At which shear strain between [001] and [010] does the mean nearest-neighbour distance of W3MoSe4S4 (Cm) come to 2.449 Å, within a tolerance of 0.001 Å? To answer this, a series of GFN1-xTB calculations was run in tblite. Calculations are available only at 0, +1.5, +3 and +4.5 %, so the answer can be given only in terms of these settings.

The first setting tried is 0 %, which gives 2.456 Å.

With the first run at one end of the range producing a value that was too high, only settings lying on one side were left to examine. Of these, +1.5 % came next, and the result was 2.453 Å.

A linear estimate from the two latest runs gives about +3.5 % for the target, and the nearest available setting, +3 %, produces 2.449 Å.

The result is thus within the tolerance, which concludes the search after three runs.

The complete sequence of runs set out above is given in the table below, from the first calculation to the last.

| strain (%) | mean nearest-neighbour distance (Å) |
|---|---|
| 0 | 2.456 |
| 1.5 | 2.453 |
| 3 | 2.449 |